This search examines 8 crystals that contain beryllium for a formation energy of -1.4918 eV/atom, with a tolerance of 0.0300 eV/atom. Each candidate is calculated individually with r2SCAN+D3(BJ), using VASP. For each candidate, the mean nearest-neighbour distance is available from earlier calculations. The values are as follows.

```
candidate   structure  mean nearest-neighbour distance (Å)
BeBrCl           Ima2                               2.0799
La2Be3P4        P-6m2                               2.2903
BeS         NiAs type                               2.2990
Be2Br3Cl           Cm                               2.1073
BeCd5Se3S3       P3m1                               2.4690
BeCu3Te4        P-43m                               2.4471
Be4IBr6Cl          Pm                               2.1677
BeCl2            Ibam                               2.0258
```

Since earlier results for crystals that contain beryllium show a higher formation energy mostly where the mean nearest-neighbour distance is larger, the candidates are chosen with this in view.

The first candidate is BeCu3Te4, with a calculated formation energy of -0.1124 eV/atom. The value is above the target. A smaller mean nearest-neighbour distance is therefore sought, and BeCl2 (2.0258 Å) is calculated next, giving -1.6497 eV/atom. According to a linear estimate based on the last two results, the target corresponds to a mean nearest-neighbour distance of about 2.0691 Å. BeBrCl, at 2.0799 Å, is the closest candidate remaining and gives -1.4811 eV/atom. It is thus the crystal that was sought, and the search ends here.